# Finding the right pressure for a chosen volume per atom in AlAg (Cmmm)

Our target is a volume per atom of 15.6 Å³ for AlAg (Cmmm), within 0.1 Å³, and the setting to vary is the pressure. Each run is an LDA calculation in SIESTA. The choice is limited, as the calculations can be carried out only at 0, 2.5, 5 and 10 GPa.

The opening run is made at 0 GPa and returns 16.0 Å³. Because pressure lowers the volume per atom, a value that is too high points towards 5 GPa. Running that setting yields 15.3 Å³. On a straight line through the last two points, the target falls at about 2.9 GPa. The closest setting we can use is 2.5 GPa, and it yields 15.6 Å³. This falls within the tolerance of the target, and the search ends after three runs.